### Finding the share of S replaced by Se that gives Cd3CoS4 (Amm2) a chosen lattice parameter b

For Cd3CoS4 (Amm2), we look for the share of S replaced by Se at which the lattice parameter b comes to 8.473 Å, within 0.020 Å. Each run is a calculation with PBE in VASP. Calculations are available only at the following settings: 0, 25, 50, 75 and 100 %.

Our starting point is 100 %, which gives 8.553 Å. Since the first run already sat at one end of the range of settings and its value was too high, the remaining candidates all lie on one side of it. Of these, 50 % comes next, and it gives 8.330 Å. Taking the last two runs and joining them with a straight line, we expect the target at roughly 82 %. The closest available setting, 75 %, gives 8.483 Å. This is within the tolerance of the target, so the search ends here.